The question addressed here is which biaxial strain in the (001) plane brings the volume per atom of Zr11VO24 (Pmm2) to 11.62 Å³, to within 0.02 Å³, and it is answered by a series of PBE calculations with the unnamed code. Within the present set of calculations, the setting can take only the values 0, +1, +2 and +3 %, and values in between are not accessible.

The search opens with a run at +3 %, which gives 11.93 Å³. As the current result is too high and stretching a crystal usually gives it more volume, the search continues on the side this indicates, with +2 %. That run gives 11.77 Å³. The linear estimate from the last two runs places the target at roughly +1.1 %, so the next run is made at +1 %, the nearest setting available. It gives 11.61 Å³. This lies within the tolerance around the target of 11.62 Å³, so the search ends here after three runs.